For HfC (rock salt), the pressure is varied until the volume per atom reaches 12.129 Å³ within 0.040 Å³. Each run is a PBE+SOC calculation in VASP. Results are available for 0, 4, 8 and 16 GPa, and nowhere in between.

First, at 0 GPa: 12.535 Å³.

The value so far is too high. Since pressure lowers the volume per atom, the next run uses 4 GPa, which gives 12.334 Å³.

A straight line through the last two runs reaches the target at about 8.1 GPa. The nearest available setting is 8 GPa, which gives 12.147 Å³.

That result is close enough to 12.129 Å³, and the search stops after three runs.